The aim is to identify, among 13 crystals of space group Cmcm, one with a maximum zone-centre phonon frequency without LO shift of 251.94 cm⁻¹ within 30.00 cm⁻¹, and to this end the candidates are calculated one at a time with PBE in VASP. As a starting point, the table below collects the volume per atom of each candidate, as obtained in earlier calculations.

| candidate | volume per atom (Å³) |
|---|---|
| LiH2ClO | 11.4 |
| YSi | 21.7 |
| K2CuAs | 28.8 |
| Li2AuP | 17.0 |
| WO3 | 14.4 |
| Li2AgSb | 20.7 |
| TlCl | 33.4 |
| CaSi | 23.8 |
| SrSi | 27.8 |
| KTaO3 | 20.6 |
| BaSi | 31.9 |
| TaCuO3 | 16.4 |
| NbAsO4 | 13.8 |

Earlier results for crystals of space group Cmcm show that those with a larger volume per atom mostly have a lower maximum zone-centre phonon frequency without LO shift, and this trend guides the choice of candidates.

The search begins with KTaO3, whose maximum zone-centre phonon frequency without LO shift comes out as 874.90 cm⁻¹. Because the value exceeds the target, SrSi is tried next, since its volume per atom of 27.8 Å³ is larger. It returns 334.92 cm⁻¹. Drawing a straight line through the two most recent results places the target near a volume per atom of 28.9 Å³, so K2CuAs, the closest of those left at 28.8 Å³, is calculated next and yields 264.14 cm⁻¹. It follows that this is the crystal being looked for, found after three runs.